Runs with PBE in VASP are to find the strain along [001] under uniaxial stress at which the uniaxial stress of NiSi2 (fluorite) is 0.865 GPa, within 0.200 GPa. Runs are possible only at -2.4, -1.2, +1.2 and +2.4 %.

At -1.2 % the result is -0.999 GPa. The result so far is too low, and more stretching needs more tensile stress. +2.4 % is therefore next and gives 1.862 GPa. A straight line through the last two runs reaches the target near +1.1 %. The nearest available setting is +1.2 %, which gives 0.879 GPa. This is within tolerance, and the search ends after three runs.

Each run made so far appears below, in the order it was made.

```json
[
  {"strain (%)": -1.2, "uniaxial stress (GPa)": -0.999},
  {"strain (%)": 2.4, "uniaxial stress (GPa)": 1.862},
  {"strain (%)": 1.2, "uniaxial stress (GPa)": 0.879}
]
```